Let us find, among 13 crystals that contain arsenic, one whose volume per atom is 28.006 Å³ within 0.700 Å³. We calculate the candidates one by one with PET-OMAD-S in UPET 0.3.1.

The table below gives the mean atomic mass of each candidate, which is known beforehand.

| candidate | mean atomic mass (u) |
|---|---|
| In8Sb4AsP3 (P3m1) | 98.3 |
| KLaAsCl (R3m) | 72.1 |
| Al4SbAsP2 (Pmm2) | 45.8 |
| ZnCdAsCl (P-6m2) | 72.0 |
| Li2TaAsO6 (R-3) | 36.6 |
| Ga5SbAs2P2 (I-4m2) | 68.2 |
| NaAsF6 (R-3) | 26.5 |
| MgSnAs2 (P3m1) | 73.2 |
| Cd3AsP (P-6m2) | 88.6 |
| Al2AsP (Pmn2_1) | 40.0 |
| Al4AsN3 (P3m1) | 28.1 |
| Al2AsP (Pmmn) | 40.0 |
| Al3GaSbAs3 (Cm) | 62.1 |

This trend holds for crystals that contain arsenic in earlier results: a higher mean atomic mass mostly comes with a larger volume per atom. It helps us decide which candidate to try.

Starting with Al4SbAsP2, we get 22.958 Å³. Since the result is too low, Al3GaSbAs3 comes next. Its mean atomic mass of 62.1 u is higher. The calculation gives 24.238 Å³. Being below the target, the result points to a higher mean atomic mass. For MgSnAs2 (mean atomic mass 73.2 u), the calculation gave 27.618 Å³. This crystal fits the target, and the search is done.